For AlNi (CsCl type), the question is which pressure gives a phonon-limited resistivity at 300 K of 4.95 μΩ cm, with a tolerance of 0.05 μΩ cm. The runs use r2SCAN in the unnamed plane-wave code. Calculations are available only at 0, 3, 6, 9 and 12 GPa.

The first run, at 0 GPa, gives 5.49 μΩ cm. The search began at the end of the range of settings, where the result came out too high. This leaves settings on one side only. With 3 GPa the calculation gives 5.19 μΩ cm.

Drawing a straight line through the last two results puts the target near 5.4 GPa. The run is made at 6 GPa, the nearest available setting, and gives 4.92 μΩ cm. The result is within the tolerance, and with that the search is complete after three runs.